For Cd3BiAs2N (P-6m2), the pressure that gives a mean nearest-neighbour distance of 2.437 Å, within 0.003 Å, is sought with r2SCAN calculations in VASP 6.6.1. Only the settings 0, 1.5, 3, 4.5 and 6 GPa are available for runs.

Starting at 0 GPa gives 2.468 Å. It is known that pressure usually brings the atoms closer together. With the current value too high, the next setting is 1.5 GPa, giving 2.452 Å. On a straight line through the last two points, the target lies at about 2.9 GPa. A run at the nearest setting, 3 GPa, gives 2.437 Å. This is within tolerance. Result: 2.437 Å at 3 GPa, after three runs.